### Which of the crystals of space group P-4m2 has the wanted estimated Vickers hardness

To find a crystal with an estimated Vickers hardness of 8.2 GPa, within 0.2 GPa, among 15 crystals of space group P-4m2, we calculate the estimated Vickers hardness of the candidates one by one, with LDA in CP2K. From earlier calculations we already know the bulk modulus of every candidate. They are collected here.

| candidate | bulk modulus (GPa) |
|---|---|
| Al2PN | 129.0 |
| Ga2AsP | 81.5 |
| Al2AsP | 81.4 |
| In2PN | 97.3 |
| GeSn2C | 85.3 |
| Si3Ge | 91.5 |
| Si2GeC | 130.3 |
| Al2GaInSb4 | 53.9 |
| Ga2SbAs | 62.9 |
| In2SbAs | 52.2 |
| AlIn3P4 | 75.3 |
| AlInP2 | 79.7 |
| AlGaIn2Sb4 | 51.2 |
| Ga2PN | 128.2 |
| AlGa3P4 | 89.8 |

We are guided by earlier results for crystals of space group P-4m2, in which those with a higher bulk modulus mostly show a higher estimated Vickers hardness.

The search begins with Si3Ge, whose estimated Vickers hardness turns out to be 9.7 GPa. That is too high, so we turn to a crystal with a lower bulk modulus: AlIn3P4, whose bulk modulus is 75.3 GPa. It gives 5.6 GPa. A straight line through the last two results puts the target at a bulk modulus of about 85.6 GPa. Of the remaining candidates, GeSn2C comes nearest (85.3 GPa), and it gives 7.6 GPa. If we draw a straight line through the last two results, the target falls at a bulk modulus of roughly 88.3 GPa. The closest candidate left is AlGa3P4, at 89.8 GPa, which yields 8.2 GPa. This is the crystal we were looking for, and the search ends here.